## Finding a target formation energy among crystals that contain hafnium

Here we search 14 crystals that contain hafnium for a formation energy of -2.74 eV/atom, allowing 0.08 eV/atom. The calculations use PBEsol in VASP 6.6.1 and treat one candidate at a time.

Before starting, it helps to recall the mean nearest-neighbour distance of the candidates, known from earlier calculations:

| candidate | structure | mean nearest-neighbour distance (Å) |
|---|---|---|
| Hf2GeC | Imm2 | 2.3180 |
| Hf2SiSnO8 | I-4m2 | 1.8387 |
| HfNbVIrO8 | Pmmm | 1.9786 |
| HfNbN2 | Cm | 2.1964 |
| HfTi2CN2 | C2/m | 2.1326 |
| Zr3Hf5C2N6 | Pm | 2.2531 |
| ZrHfSe4 | Pmmn | 2.6602 |
| HfTi2GeO8 | Pmmm | 1.9479 |
| Zr2HfN3 | Cmcm | 2.2462 |
| ZrHf2TiN4 | C2/m | 2.1957 |
| HfSnPb2O6 | R3m | 2.1120 |
| HfTiCuP3 | Pmm2 | 2.5062 |
| HfSe2 | P2_1/c | 2.6413 |
| Hf2SeS | Imm2 | 2.6213 |

Among crystals that contain hafnium, a larger mean nearest-neighbour distance has mostly gone together with a higher formation energy in earlier results. This helps us decide which candidate to try next.

1. The first candidate is Hf2GeC, and its formation energy comes out as -0.23 eV/atom.
2. We are above the target, and a crystal with a smaller mean nearest-neighbour distance comes next: HfTi2GeO8, at 1.9479 Å. Its result is -2.88 eV/atom.
3. From a linear estimate based on the last two runs, the target should lie at a mean nearest-neighbour distance near 1.9675 Å. The closest candidate left is HfNbVIrO8, with 1.9786 Å. Its result is -2.37 eV/atom.

At this point the search has found no crystal that fits. The wanted mean nearest-neighbour distance should lie between 1.9479 Å and 1.9786 Å, as the results and the guiding rule indicate, and no candidate left to try lies in that range. Across three runs, the closest value was -2.88 eV/atom, for HfTi2GeO8.